Calculations with SCAN in GPAW 26.7.0, one candidate at a time, should find which of 10 crystals of three elements has an effective electron mass of 0.805 mₑ within 0.030 mₑ. The crystal structures come from an earlier relaxation with r2SCAN. The following table collects the minimum direct gap of the candidates, as earlier calculations give it.

| candidate | structure | minimum direct gap (eV) |
|---|---|---|
| KNbSe3 | R3m | 0.9 |
| Cs2SnBr6 | Fm-3m | 1.8 |
| ZnPbS2 | P-4m2 | 1.8 |
| Hf2TiO6 | P-3m1 | 2.4 |
| Na3AlF6 | Fm-3m | 7.0 |
| LaTaO4 | Cmmm | 3.2 |
| ZrHf2O6 | P-3m1 | 4.2 |
| ScAgS2 | P3m1 | 2.3 |
| HfTiS4 | P2_1/m | 0.9 |
| ZnCdTe2 | P3m1 | 1.0 |

Among crystals of three elements, a larger minimum direct gap mostly goes with a larger effective electron mass, as earlier results show. The search uses this to choose its candidates. Starting with Cs2SnBr6, we find an effective electron mass of 0.417 mₑ. Since the value is too low, we choose LaTaO4, with a larger minimum direct gap of 3.2 eV. The calculation gives 0.788 mₑ. LaTaO4 meets the target with 0.788 mₑ, after two runs.